Our aim is to tune the biaxial strain in the (001) plane until the mean nearest-neighbour distance of MnFe2 (Fmmm) equals 2.40 Å within 0.01 Å, with every step computed using PBE in SIESTA. In answering it, we can draw only on calculations at -4.5, -3, -1.5 and 0 %, the settings at which runs are possible.

The search opens with a run at 0 %, and the result is 2.44 Å. The result up to this point is too high. It is known that stretching a crystal usually moves its atoms apart, so the setting has to be shifted accordingly, and with -3 % the calculation gives 2.37 Å. The linear estimate based on the two most recent runs is about -1.7 %. Since -1.5 % is the nearest setting available, we calculate there and find 2.40 Å. This meets the target of 2.40 Å within the tolerance, and so the search is finished.

To close this part, the table below summarizes every run in the sequence in which it was carried out.

| strain (%) | mean nearest-neighbour distance (Å) |
|---|---|
| 0 | 2.44 |
| -3 | 2.37 |
| -1.5 | 2.40 |